Calculations with the unnamed code at the PBEsol level are employed to determine the biaxial strain in the (001) plane at which the strain normal to the plane of Ta3Nb2N5 (Amm2) equals 0.6 % within 0.1 %. Calculations are available only at -1, -0.5, +0.5 and +1 %, so the answer has to be drawn from these settings.

At -0.5 %, the initial calculation yields 0.3 %.

The result so far was too low, and since a crystal that is stretched in a plane usually gets thinner across it, the next run used -1 %, which gave 0.6 %.

As this result falls within the tolerance around the target of 0.6 %, the search stopped at this point.